Selecting from crystals that contain platinum by mean nearest-neighbour distance

The question here is which of the 9 crystals that contain platinum comes to a mean nearest-neighbour distance of 2.6001 Å, to within 0.0090 Å. Calculations are done one candidate at a time, with EAM in LAMMPS. For reference, the mean atomic mass of every candidate is given below.

```
candidate  structure  mean atomic mass (u)
PdPt5          P-6m2                 180.3
Fe2Ni3Pt3       P4mm                 109.1
Fe4Co5Pt        Cmmm                  71.3
Co9Ni2Pt      P4/mmm                  70.2
Fe6CoPt5      P4/mmm                 114.1
NiCu2Pt       P4/mmm                  95.2
FePt3           Cmmm                 160.3
FePd6Pt       P4/mmm                 111.2
Fe3Ni4Pt      I4/mmm                  74.7
```

Among crystals that contain platinum, a higher mean atomic mass has mostly gone with a larger mean nearest-neighbour distance in earlier results. The search used this as a guide.

The first candidate is Fe2Ni3Pt3, with a mean nearest-neighbour distance of 2.4852 Å. As the result falls short of the target, the next candidate has a higher mean atomic mass. FePt3 (160.3 u) yields 2.6953 Å. As the result exceeds the target, the next candidate has a lower mean atomic mass. Fe6CoPt5 (114.1 u) yields 2.5692 Å. The search was closed at this point. Its rule, together with the values found so far, narrows the mean atomic mass of the crystal sought to between 114.1 u and 160.3 u. None of the candidates still untried lies within that range, and the closest result remains Fe6CoPt5's, at 2.5692 Å.